The aim is to find the biaxial strain in the (001) plane at which the band gap of SiGeN2O (P2_1) reaches 3.405 eV, within 0.030 eV. Calculations with PBE in CP2K 2026.2 answer this. The set of possible settings was limited to -2.4, -1.2, 0, +1.2 and +2.4 %.

We begin at +2.4 %. The result is 3.172 eV. Since the first setting lies at one end of the range, a result that is too low leaves only one side open. The search moves to 0 %. This run gives 3.567 eV. Fitting a straight line to the last two runs points to about +1.0 %. We take +1.2 % as the nearest option. The result is 3.389 eV. This is close enough to the target value of 3.405 eV. The search therefore ends.